One candidate at a time, MACE-MPA-0 calculations in MACE 0.3.16 are used to find which of 13 crystals of space group C2/m reaches a longitudinal speed of sound of 5.090 km/s, to within 0.100 km/s. For reference, the volume per atom of each candidate, known from previous calculations, is tabulated here.

| candidate | volume per atom (Å³) |
|---|---|
| Co2NiIrSi8 | 13.70 |
| Ca10ZnCdO12 | 13.73 |
| Mg4ZnSe5 | 20.54 |
| Sn4TeSeS2 | 27.63 |
| MgAs2O6 | 12.95 |
| SnPb5Te6 | 34.97 |
| Ge3PbTe2Se2 | 26.86 |
| Ba2LaNbO6 | 16.67 |
| MnCoGe2 | 13.64 |
| NiCu6 | 11.85 |
| Hf5NbC6 | 12.35 |
| GaBiO3 | 14.96 |
| ZrTiCo4Si4 | 13.27 |

For crystals of space group C2/m, a larger volume per atom has mostly been found together with a lower longitudinal speed of sound in earlier results. The next candidate was selected on this basis. The search begins with Ca10ZnCdO12, which gives 6.936 km/s. The value exceeds the target. A larger volume per atom is chosen, that of Mg4ZnSe5 (20.54 Å³), giving 5.071 km/s. With this result the search ends, since this crystal is the one being looked for.